At which pressure does the change in volume per atom of TaPbSe2 (P-6m2) reach -3.160 %, within 0.200 %? Calculations with PBE in CP2K should answer this. Keep in mind that runs are restricted to 1, 2, 3 and 4 GPa.

Run one is at 4 GPa and yields -5.636 %.

We started at the end of the range, and the result came out too low. That leaves settings on one side only. Next is 3 GPa, which gives -4.405 %.

Drawing a straight line through the last two results gives roughly 2.0 GPa. The nearest setting we can use is 2 GPa, and it gives -3.065 %.

Good enough. The search is finished.